## Solution: tuning the electron affinity of GaS (single layer) through the biaxial strain in its plane

I want the biaxial strain in its plane at which GaS (single layer) has an electron affinity of 4.38 eV, to within 0.03 eV. To find it, I run r2SCAN calculations in GPAW. The settings available to me are 0, +1.2, +2.4 and +4.8 %, and nothing in between.

The first run, at +2.4 %, gives 3.93 eV. The value is below the target. To learn which direction raises it, I run a second point at 0 % and get 3.70 eV. That moved away from the target. I turn back and run at +4.8 %, which gives 4.39 eV. That is close enough to the target of 4.38 eV, and I stop. I estimate by interpolation between the runs that exactly 4.38 eV corresponds to about +4.75 %.